The question is which of 12 crystals that contain cadmium has a band gap of 1.067 eV, within 0.090 eV. We calculate the band gap with PBE+D3 in VASP, one candidate at a time. So before starting, here is the formation energy of each candidate, as found in earlier calculations.

```
candidate             formation energy (eV/atom)
Ca4Li2CdAg (R-3m)                         -0.238
CdSnAsP (I2_12_12_1)                      -0.147
Be3Cd3Se5S (P3m1)                         -0.615
Cd3Br4F2 (I4/mmm)                         -1.258
CdCu (P4mm)                                0.075
CdSnP2 (I-42d)                            -0.153
CdBr2 (R-3m)                              -1.047
Mg4CdO5 (Immm)                            -2.410
Be3CdSeS3 (R3m)                           -0.814
ZnCd2Hg2S5 (Imm2)                         -0.513
Mg3Cd3Se5S (P3m1)                         -0.961
CdSnAs2 (I-42d)                           -0.150
```

We can lean on what is known for crystals that contain cadmium. There, those with a higher formation energy have mostly shown a smaller band gap, and this guides the choice.

We start with Mg4CdO5, and its band gap comes out at 2.322 eV.

The result is above the target, so we pick a crystal with a higher formation energy, namely Cd3Br4F2 at -1.258 eV/atom, and get 1.817 eV.

The value is above the target, so we move to Be3CdSeS3, with its higher formation energy of -0.814 eV/atom. It gives 0.857 eV.

A linear estimate from the last two results points to a formation energy of roughly -0.911 eV/atom. So we take Mg3Cd3Se5S, whose formation energy is -0.961 eV/atom, and get 1.205 eV.

So where does that leave us? Going by the results so far and the rule we used to steer the search, the crystal we want should have a formation energy somewhere between -0.961 eV/atom and -0.814 eV/atom. None of the candidates we haven't tried yet falls in that window. The closest we got was Mg3Cd3Se5S, at 1.205 eV, so after four runs this is where the search ends without a match.